To find the strain along [100] under uniaxial stress at which the volume per atom of AuHgSn8 (C222) is 27.181 Å³, within 0.010 Å³, I ran a series of calculations with PBE in VASP. Bear in mind that the calculations can be set up at -1.6, -0.8, 0, +0.8 and +1.6 % and at no other settings.

The first run, at +0.8 %, gave 27.380 Å³. Since the value was too high and stretching a crystal usually gives it more volume, the sensible next step was 0 %. It gave 27.299 Å³. The last two runs, joined by a straight line, point to about -1.17 %. I ran the nearest setting available, -0.8 %, which came out at 27.229 Å³. A straight line through the last two runs reaches the target at about -1.35 %, and the nearest setting available is -1.6 %, which gave 27.175 Å³. Since this lies within the tolerance, the search was complete after four runs.